The question is at which biaxial strain in the (0001) plane the band gap of TiSiC2 (P3m1) reaches 1.137 eV, within 0.008 eV. Calculations with PBE in SIESTA answer it. Only the settings -2, -1, 0, +1 and +2 % are available for runs.

Starting at 0 % gives a value of 1.115 eV. The result is too low. A second point is needed to find the direction. At -1 % the value is 1.077 eV. By a linear estimate, the target lies near +0.6 %. The next run uses +1 %, which is nearest. It gives 1.134 eV. This lies within the tolerance, and the search ends.